This search looks for the biaxial strain in the (0001) plane that brings the minimum direct gap of LiCuS (P6_3/mmc) to 0.59 eV. A deviation of up to 0.01 eV is accepted. All runs use PBE in the unnamed plane-wave code. Runs were possible only at the settings 0, +1, +2 and +3 %.

Run one is at 0 %, with a result of 0.76 eV. Since the first setting lies at one end of the range, a result that is too high leaves only one side open. The search moves to +1 %. This run gives 0.71 eV. By a linear estimate, the target lies at roughly +3.4 %. The run is made at +3 %, the nearest available setting. It returns 0.59 eV. The search stops here. The setting +3 % yields 0.59 eV, meeting the target after three runs.